One candidate at a time, PBE calculations in the unnamed plane-wave code give the density of 13 crystals that contain germanium until one reaches 5.2 g/cm³, within 0.1 g/cm³. For all candidates, the mean atomic mass is available beforehand:

| candidate | structure | mean atomic mass (u) |
|---|---|---|
| NiPdGe2 | Pmc2_1 | 78 |
| Si3Ge3N8 | Imm2 | 30 |
| NiGeC | half-Heusler | 48 |
| Al3Ru4Ge | Im-3m | 70 |
| InAg9GeBi | P3m1 | 114 |
| CdCu2GeO4 | P-3m1 | 47 |
| ZrGeO3 | cubic perovskite | 42 |
| MnFeGe4 | I422 | 67 |
| VZn2Ge | P4/mmm | 64 |
| Si2GePb3C6 | P31m | 69 |
| SiGe2SnO8 | Pmmm | 35 |
| TaSi4Ge4C | Imm2 | 60 |
| Si8Ge3Sn | Cm | 47 |

Earlier results for crystals that contain germanium show that a higher mean atomic mass mostly goes with a higher density. This guides the choice.

Al3Ru4Ge comes first, with a density of 8.5 g/cm³.

The last result is above the target, so the search moves to a lower mean atomic mass. SiGe2SnO8, with 35 u, gives 5.8 g/cm³.

Above target, so Si3Ge3N8 is chosen for its lower mean atomic mass of 30 u. It yields 5.3 g/cm³.

With this result, the crystal sought is identified.